We look for the biaxial strain in the (010) plane at which TaNbO4 (P2_1/c) has a density of 7.713 g/cm³. A result within 0.006 g/cm³ of this counts as a match. All runs use MACE-MPA-0 in MACE. Only the following settings are open to us for calculations: -1.5, -1, -0.5 and 0 %. Any answer must come from one of these.

The first run, at 0 %, gives 7.703 g/cm³. Let us use what we know from physics. The current value is too low, and stretching a crystal usually lowers its density. That points us toward -1 %, and the calculation gives 7.761 g/cm³. Since the target is between what we found at -1 % and at 0 %, we next run at -0.5 %, which sits between these settings. The result is 7.731 g/cm³. Here no available setting gives the target. The neighbouring settings -0.5 % and 0 % give results on either side of 7.713 g/cm³, yet both fall outside the tolerance. The nearest result comes from 0 %, which gives 7.703 g/cm³. If we draw a straight line between the two results, it meets the target at about -0.18 %.